This page follows a search among 9 films that contain sulfur for an electron affinity of 2.177 eV, within 0.080 eV. Each candidate gets its own PBEsol calculation in VASP.

We start from the mean nearest-neighbour distance of each candidate, which earlier calculations provide. These values appear in the table below.

```
candidate      crystal structure    film  mean nearest-neighbour distance (Å)
CaMgS2(11-20)               R-3m   5.7 Å                               2.5796
Sb4Te3S3(010)                 Cm   8.2 Å                               2.5724
MgZn2S3(100)               I-4m2   5.8 Å                               2.3029
Ag2S(100)                   Cmcm   7.0 Å                               2.4047
Zn4SeS3(010)                  Cm   9.6 Å                               2.2956
LuCuS2(11-20)               P3m1   7.6 Å                               2.3166
BaSnS2(010)               P2_1/c  12.0 Å                               2.6838
CsLuS2(11-20)           P6_3/mmc   3.9 Å                               2.7669
Ba2MgSO6(110)              Fm-3m  11.0 Å                               1.9382
```

We choose candidates using a trend from earlier results for films that contain sulfur: where the mean nearest-neighbour distance is larger, the electron affinity is mostly smaller.

First comes Ag2S(100), with a result of 4.280 eV.

We need a lower result, so we take CsLuS2(11-20), with a larger mean nearest-neighbour distance of 2.7669 Å. The calculation gives 2.158 eV.

So this crystal is the one we look for, found after two runs.